Which of 15 crystals that contain nickel has a formation energy of −2.826 eV/atom, within 0.080 eV/atom? We calculate the formation energy one candidate at a time with PBE+U in VASP 6.6.1.

The following table gives the known mean atomic mass of every candidate.

```
candidate   structure  mean atomic mass (u)
Mg2NiOF4       Cmc2_1                  24.9
CrNi2P2O9        Iba2                  26.8
FeNiAg2F7        Imma                  42.1
Eu2NiP3          Pnma                  75.9
Li4Ni3SbO8       R-3m                  28.3
Rb6Ni2O5     P4_2/mnm                  54.6
Na3NiP2O8        C2/c                  22.7
MnNi3B2O8      Pmc2_1                  27.2
Ca2Al3NiO8       P2_1                  24.8
Ba2NiReO6       Fm-3m                  61.6
NiIr3O6          Cmmm                  73.1
SrNiPO5            C2                  32.2
V6Zn2NiO18        P-1                  29.0
Ca2NiB6O12        R-3                  18.8
La2CoNiO6         R-3                  49.1
```

Guided by earlier results for crystals that contain nickel, in which the formation energy is mostly higher where the mean atomic mass is higher, the search proceeds accordingly.

1. For Na3NiP2O8, the first candidate, the formation energy comes out as −2.341 eV/atom.
2. To lower the result, the search moves to a lower mean atomic mass with Ca2NiB6O12 (18.8 u), which gives −2.833 eV/atom.

No further candidates need to be examined, since this crystal meets the tolerance.